This search runs through 9 crystals that contain lead to find a transverse speed of sound of 2.06 km/s, allowing 0.04 km/s. Calculations with PET-MAD-S 1.6 in UPET are done for one crystal at a time.

The table lists the mean nearest-neighbour distance of each candidate, taken from earlier calculations.

| candidate | mean nearest-neighbour distance (Å) |
|---|---|
| Sr2Pb2Bi2AsCl3 (Cm) | 2.96 |
| CaPb3F8 (Pm-3m) | 2.45 |
| Ge3SnPb4 (R3m) | 2.75 |
| CdPbAsP (P-4) | 2.61 |
| V2Pb2O7 (Fd-3m) | 1.99 |
| GeSn2Pb (R3m) | 2.74 |
| GePb2C (Cm) | 2.44 |
| Nb2PbO6 (P-31m) | 2.05 |
| Ca3La3Pb2 (R-3m) | 3.56 |

For crystals that contain lead, earlier results indicate that the transverse speed of sound is mostly lower where the mean nearest-neighbour distance is larger. This serves as a guide.

1. The calculation for Nb2PbO6, the first candidate, yields 2.59 km/s.
2. The result exceeds the target. The next candidate should have a larger mean nearest-neighbour distance, and CdPbAsP, at 2.61 Å, is chosen. It yields 1.85 km/s.
3. A linear estimate places the target at a mean nearest-neighbour distance of about 2.45 Å. Among those not yet calculated, CaPb3F8 comes closest with 2.45 Å. It yields 2.04 km/s.

This is the crystal sought. The search ends after three runs.